It was to be found at which strain along the line at right angles to a shortest lattice vector under uniaxial stress the band gap of MoS2 (single layer) comes to 1.61 eV, within 0.01 eV. For this, calculations were run with WC in FLEUR. All structures used here had first been relaxed with PBE. Runs can only be carried out at the following settings: 0, +0.5, +1 and +1.5 %.

The search was started at 0 %, where 1.66 eV was obtained.

Since the first run already used an extreme setting and its value came out too high, the search could only continue in one direction. The next run was made at +0.5 %, which gave 1.61 eV.

This agrees with the target of 1.61 eV within the tolerance. In total, two runs were made.